We seek the biaxial strain in the (001) plane at which Ni3Sn2Sb2 (C2/m) has a mean nearest-neighbour distance of 2.58 Å, to within 0.01 Å. The mean nearest-neighbour distance is calculated with PBE using the unnamed code. Consider only -1, 0, +1 and +2 %, since runs at any other setting are not possible here.

The run at 0 % returns 2.60 Å.

The value so far is too high. Since stretching a crystal usually moves its atoms apart, the next setting is −1 %. It gives 2.58 Å. The result is within the tolerance of the target value, so no further run is needed. The search took two runs.